The aim was to find the strain along [001] under uniaxial stress at which the band gap of AlGa2N3 (Immm) reached 1.25 eV, within 0.01 eV. This was done with PBEsol calculations in Quantum ESPRESSO 7.5. Runs could be performed only at -1, -0.5, 0, +0.5 and +1 %.

The search began at +1 %, which gave 1.23 eV.

Since the first run was at the limit of the range and gave too low a value, every remaining candidate lay on one side of it. The following run used +0.5 % and returned 1.25 eV.

That value was close enough to 1.25 eV, and no further runs were made. In total the search took two runs.